## Searching crystals that contain gallium for a given bulk modulus

We want to find, among 14 crystals that contain gallium, one with a bulk modulus of 66 GPa (within 6 GPa). Each candidate is calculated in turn using MACE-MPA-0+D3(BJ) in MACE. Earlier calculations give the mean nearest-neighbour distance for every candidate, listed below.

| candidate | mean nearest-neighbour distance (Å) |
|---|---|
| AlGa2SbAs2 (Imm2) | 2.49 |
| MgAl2Ga2CdO8 (Imm2) | 1.96 |
| Al2Ga2Sb3P (Pm) | 2.51 |
| Lu2YGaO6 (P-6m2) | 2.08 |
| GaAlP2 (P3m1) | 2.36 |
| ScGa2InO6 (P-3m1) | 1.99 |
| Ga2In2Sb3As (Cm) | 2.61 |
| Ga2CdO4 (spinel) | 2.04 |
| Ga3In5Te8 (P3m1) | 2.71 |
| GaInSb2 (P-4m2) | 2.71 |
| Ga4N3Cl3 (Cm) | 1.96 |
| Al6GaP7 (R3m) | 2.36 |
| Ga5InTe5Se (Cm) | 2.57 |
| Y2Sc3GaN6 (Cm) | 2.21 |

Among crystals that contain gallium, the earlier results show a trend: a larger mean nearest-neighbour distance mostly comes with a lower bulk modulus. This tells us where to look.

1. First up is GaInSb2, and its bulk modulus is 49 GPa.
2. That is too low, so the next candidate should have a smaller mean nearest-neighbour distance: Ga5InTe5Se, with 2.57 Å. It gives 28 GPa.
3. With Ga5InTe5Se the value went the wrong way, contrary to the expected trend. The mean nearest-neighbour distance clearly does not determine everything. Since the result is too low, I moved to a crystal with a smaller mean nearest-neighbour distance, namely GaAlP2 (2.36 Å), which gives 93 GPa.
4. From a straight line through the two most recent results, the target should sit at a mean nearest-neighbour distance of about 2.45 Å. The best match left is AlGa2SbAs2 at 2.49 Å, giving 66 GPa.

That is within tolerance, so this crystal is the answer to the search.